Effect of strain along [001] under uniaxial stress on the minimum direct gap of Al3BP2N2 (P-4m2)

Target: a minimum direct gap of 1.09 eV for Al3BP2N2 (P-4m2), within 0.01 eV. Setting varied: strain along [001] under uniaxial stress. Method: HSE06 in VASP. Structure relaxation was done with r2SCAN prior to the calculations listed here. The data set covers 0, +0.8, +1.6 and +2.4 % and no other settings.

First run: at 0 %, 1.28 eV. The first run used a setting at one end of the range. Its result was too high. Only settings on one side are left. The next run uses +0.8 % and gives 1.22 eV.

By a straight line through the last two points, the target lies at about +2.53 %. Nearest setting: +2.4 %. Result: 1.09 eV. This is close enough to 1.09 eV. The search is complete.